# Finding the pressure at which PbSb2O6 (P-31m) reaches a target lattice parameter a

Sought: the pressure that brings the lattice parameter a of PbSb2O6 (P-31m) to 5.3350 Å, within 0.0020 Å. Each run uses PBE in VASP 6.6.1. Runs are restricted to 0, 1.5, 3, 4.5 and 6 GPa, and the search is confined to these settings.

Starting at 4.5 GPa, the result is 5.3452 Å.

It is known that pressure usually shortens the lattice parameters. Because the current value is too high, the next run used 6 GPa and obtained 5.3352 Å. Since the result is within the tolerance, the search ends.